Adjusting the thickness of a film with (100) faces to reach a required minimum direct gap of ZrO2 (P4_2/nmc)

For ZrO2 (P4_2/nmc), the thickness of a film with (100) faces is sought at which the minimum direct gap comes to 2.56 eV (within 0.04 eV). Calculations with PBE in SIESTA 5.4.2 were used for this. Calculations can be carried out at 5.4, 9.1, 12.7 and 16.3 Å only.

At 16.3 Å, a value of 3.36 eV is obtained. 9.1 Å was taken next, giving 2.97 eV. This follows because the first run, made at an extreme setting, was too high, so only settings on one side were left. The direction was correct but the step was too short. At 5.4 Å, further along, 2.55 eV is obtained. The result is close enough to the target of 2.56 eV, and three runs were needed in total.